### Search for a target formation energy among crystals of three elements

Calculations with r2SCAN in VASP determine the formation energy of 9 crystals of three elements, one at a time, until one comes to -2.630 eV/atom, within 0.070 eV/atom. Earlier calculations provide the mean nearest-neighbour distance of all candidates. They are listed here.

| candidate | mean nearest-neighbour distance (Å) |
|---|---|
| TaMo2N3 (R32) | 2.192 |
| GaIn3P4 (R3m) | 2.479 |
| CaRhO3 (Cmcm) | 2.062 |
| Hg2TeS (Cm) | 2.636 |
| ZrHf5N4 (Pm) | 2.261 |
| HfGeO4 (Amm2) | 1.784 |
| CuAgSn (R3m) | 2.683 |
| Li6TeC (P-6m2) | 2.232 |
| Ni4Si3Ge (P2_1) | 2.279 |

For crystals of three elements, earlier results link the mean nearest-neighbour distance to the formation energy: where the mean nearest-neighbour distance is larger, the formation energy is mostly higher. The choice of candidates follows this. First, Hg2TeS is calculated: -0.174 eV/atom. Since the value is above the target, CaRhO3 is chosen for its smaller mean nearest-neighbour distance of 2.062 Å. Its result is -1.956 eV/atom. The last two results, joined by a straight line, point to a mean nearest-neighbour distance of about 1.845 Å. HfGeO4, at 1.784 Å, is the closest left and gives -2.655 eV/atom. The crystal matches the target of -2.630 eV/atom. The search ends after three runs.